Finding the strain along [1-100] under uniaxial stress that gives VSiC2 (P6_3mc) a target volume per atom

The aim of this search is to find the strain along [1-100] under uniaxial stress at which the volume per atom of VSiC2 (P6_3mc) reaches 10.717 Å³, within 0.008 Å³. The question is answered with PBEsol calculations in VASP. Runs can be carried out only at -2.25, -1.5, -0.75 and 0 %, so the answer has to be found among these settings.

As a starting point, a run at 0 % yields 10.817 Å³. So far the value is too high. Since stretching a crystal usually gives it more volume, the next setting should lie on the side that corrects this, and −1.5 % was chosen. It gave 10.734 Å³. The change was in the right direction, though too small, and the setting is therefore taken further, to −2.25 %. The result is 10.693 Å³. The search ends without a setting that meets the target of 10.717 Å³. It lies between the results of −2.25 % and −1.5 %, two neighbouring settings, and neither is close enough. The nearer one is −1.5 %, which gives 10.734 Å³. Joining the two results by a straight line, one would expect to reach the target at about −1.81 %.